Target mean nearest-neighbour distance of SrS (rock salt): search over pressure

Sought: the pressure that gives SrS (rock salt) a mean nearest-neighbour distance of 2.95 Å, within 0.01 Å. All runs were made with r2SCAN in VASP. No settings other than 0, 1.5, 3 and 4.5 GPa were considered in the calculations.

The value obtained in the first run, at 0 GPa, is 3.02 Å.
The next run used 3 GPa, which gave 2.97 Å. This setting was chosen on the side indicated by physics, since pressure usually brings the atoms closer together and the preceding value was too high.
A straight line through the last two runs reaches the target at about 4.2 GPa. The nearest available setting is 4.5 GPa, which gives 2.95 Å.
The target 2.95 Å is thereby reached within the tolerance, and no further runs were made.